**On the biaxial strain in the (0001) plane required for a specified volume per atom in Li2TaOsO6 (R3)**

The question considered here is which biaxial strain in the (0001) plane brings the volume per atom of Li2TaOsO6 (R3) to 10.611 Å³, to within 0.030 Å³. It is answered by calculations in UPET with PET-OMat-S. Runs were possible at -2.4, -1.2, 0, +1.2 and +2.4 % only, and the discussion below is confined to these settings.

As a starting point, the calculation at −1.2 % gives 10.453 Å³. At +1.2 %, the calculation gives 10.742 Å³. This setting was selected because the preceding value was too low and because stretching a crystal usually gives it more volume. A linear estimate based on the last two runs places the target near +0.1 %. The closest setting that can be used is 0 %, and there the result is 10.598 Å³. The result agrees with the target of 10.611 Å³ to within the tolerance, so no further runs are required.